The strain along [1-100] under uniaxial stress is varied for NbCuO3 (R-3c). The aim is a band gap of 0.379 eV, with a tolerance of 0.004 eV. VASP computes each run with LDA. The available settings are -3.6, -2.4, -1.2 and 0 %. No others can be used.

First run: at −1.2 %, the value is 0.325 eV. The value is too low. With one run, the direction is unclear. We add a run at −2.4 %, with result 0.305 eV.

The value moved away from the target. So we switch sides and run at 0 %. The result is 0.379 eV. That lies within the tolerance. The search took three runs.